# A target mean nearest-neighbour distance for MgCdS2 (R3m) and the biaxial strain in the (0001) plane that yields it

We vary the biaxial strain in the (0001) plane for MgCdS2 (R3m). The goal is a mean nearest-neighbour distance of 2.505 Å, within 0.001 Å. The calculations use PBE in GPAW 26.7.0. The runs are limited to -2, -1, 0, +1 and +2 %.

The first setting tried is 0 %. It yields 2.490 Å. Our value is too low. It is known that stretching a crystal usually moves its atoms apart. This points to +2 % as the next setting. With +2 %, the value is 2.505 Å. The value lies within the tolerance. We stop after two runs.